Among 14 crystals of space group P-3m1 that contain chlorine, I look for a band gap of 4.3 eV within 0.2 eV. Each candidate is calculated in turn with PBE in VASP. For each candidate, earlier calculations provide the formation energy, which I list below.

```
candidate	formation energy (eV/atom)
Cs2CoNiCl6	-1.23
Cs3BrCl2	-1.91
Cs2Ca2Br3Cl3	-2.17
Na3ICl2	-1.65
Cs2CrAgCl6	-1.42
Cs2HfWCl6	-1.30
Na2ZrWCl6	-1.13
Cs4BiSbCl12	-1.42
Rb2MnAuCl6	-1.19
Ag3Br2Cl	-0.40
KTlCl2	-1.49
Al2GaCl9	-1.08
LiInTl2Cl6	-1.25
K3BrCl2	-1.85
```

Earlier results for crystals of space group P-3m1 that contain chlorine show that those with a higher formation energy mostly have a smaller band gap. I use this trend to guide the choice of the next candidate. Cs2CoNiCl6 is calculated first and gives 0.6 eV. Since the value is too low, the next candidate should have a lower formation energy. I take Cs2Ca2Br3Cl3 (−2.17 eV/atom), which yields 4.3 eV. I therefore take this crystal as the one I was looking for, since its result meets the target within the tolerance. In total I made two runs.